You want to know what biaxial strain in the (010) plane brings the density of TaNbN2 (Cm) to 10.000 g/cm³, give or take 0.010 g/cm³. I find out with PBEsol in VASP 6.6.1. Keep in mind that the setup allows -3, -2, -1 and 0 % and nothing else.

I start at 0 % and get 9.858 g/cm³. At this point the result is too low, and stretching a crystal usually lowers its density. That points to -2 %, and the run there gives 9.996 g/cm³. That result is close enough to 10.000 g/cm³, and the search ends after two runs.